**Share of Te replaced by Se and the lattice parameter b of Li2YSbTe4 (P2/m): locating a target value**

Exercise: at which share of Te replaced by Se does the lattice parameter b of Li2YSbTe4 (P2/m) reach 4.076 Å, within 0.010 Å? We answer this with calculations using PBEsol in the unnamed plane-wave code. A calculation is possible at 0, 25, 50, 75 and 100 %, but at no other setting.

At 50 %, the first calculation gives 4.160 Å.
The value exceeds the target. A second point is needed to see the trend. At 100 % we get 4.009 Å.
The last two runs define a straight line. On it, the target lies at roughly 78 %. The closest setting we can use is 75 %, which gives 4.073 Å.
That is within the tolerance, and no further run is needed.